The task is to find, among 8 elemental crystals, one with a maximum atomic spin moment of 0.485 μB ± 0.050 μB. Candidates are calculated one by one with PBE in the unnamed code.

The table below gives the density of states near the Fermi level of each candidate, taken from earlier calculations.

\begin{tabular}{lrr}
\hline
candidate & structure & DOS within 0.2 eV of the Fermi level (states/eV per atom) \\
\hline
Co & bcc & 1.465 \\
Co & Fd-3m & 1.123 \\
Ni & bcc & 1.656 \\
Ir & bcc & 1.719 \\
Fe & bcc & 0.959 \\
Ni & Fd-3m & 2.083 \\
Co & hcp & 0.878 \\
Rh & Fd-3m & 2.024 \\
\hline
\end{tabular}

The candidates are elemental crystals. In earlier results for such crystals, a higher density of states near the Fermi level mostly went with a smaller maximum atomic spin moment. This rule guides the search.

The first candidate is Co (hcp). Its maximum atomic spin moment comes out at 1.677 μB.

The result is above the target, so a crystal with a higher density of states near the Fermi level comes next. This is Ni (bcc), with 1.656 states/eV per atom. Its result is 0.604 μB.

Joining the last two results with a straight line gives a target density of states near the Fermi level of about 1.742 states/eV per atom. Next is Ir, the closest left at 1.719 states/eV per atom. It gives 0.460 μB.

This is the crystal that was sought. The search ends.